Problem: at which strain along [010] under uniaxial stress does the minimum direct gap of Sn2OF5 (C2/m) reach 2.388 eV, within 0.005 eV? We answer this with PBEsol calculations in VASP. Calculations are available only at the following settings: -2.4, -1.2, 0, +1.2 and +2.4 %.

Starting at 0 %, the calculation yields 2.416 eV.

This is too high. With one point we cannot tell which way to go, so a second run is made at +1.2 %. It gives 2.388 eV.

This is within the tolerance, so the search ends.